## Density among crystals that contain zirconium

Which of these 13 crystals that contain zirconium has a density of 7.3 g/cm³, within 0.1 g/cm³? Each candidate is calculated in turn, with PBE in VASP 6.6.1. The mean atomic mass of each candidate is already known:

```
candidate    structure  mean atomic mass (u)
ZrTiS4           P-4m2                    45
ZrHfGe2O8         Cmm2                    45
SrZrHfPbO6         R3m                    66
ZrTiGe2           Pmma                    71
Zr2TiSiO8         Cmmm                    32
ZrSn3Te2S6          Cm                    75
ZrTa2Si6          C222                    69
ZrTaNbSe6         P3m1                    93
Zr4Co4Sb3As      P-43m                    87
KLuZr2O6          Pmm2                    49
ZrSe2         P4_2/nmc                    83
Ca2ZrTiO6        Fm-3m                    32
ZrNb2CN2         P-3m1                    53
```

The choice rests on earlier results for crystals that contain zirconium. In these, the mean atomic mass and the density mostly rise together.

1. Start with ZrTiGe2. Result: 6.6 g/cm³.
2. The last result is too low. So a crystal with a higher mean atomic mass is next: ZrSe2, with 83 u. It gives 5.7 g/cm³.
3. The result for ZrSe2 moved away from the target. This goes against the rule of thumb. So the mean atomic mass is not all that counts. The search goes on. Since the result is too low, the next candidate has a higher mean atomic mass. This is ZrTaNbSe6, with 93 u. Its result: 7.3 g/cm³.

This is the crystal that was sought.